**Which value of the share of Sc replaced by Ti brings ScN (rock salt) to the wanted lattice parameter a**

My goal was a lattice parameter a of 4.313 Å for ScN (rock salt), within 0.010 Å, by adjusting the share of Sc replaced by Ti. I did the calculations in VASP at the PBE level. Of all the settings, only 0, 25, 50, 75 and 100 % are open to me for runs.

I began with 0 %, which gave 4.518 Å.

The value from my first run was too high, and that run had used the last setting available in that direction. That left one side only, so I tried 50 % and got 4.375 Å.

A straight line through the last two runs reaches the target at about 72 %. The nearest setting I could use was 75 %, and it gave 4.312 Å.

That falls within the tolerance, so I did not need further runs. It took three runs in all.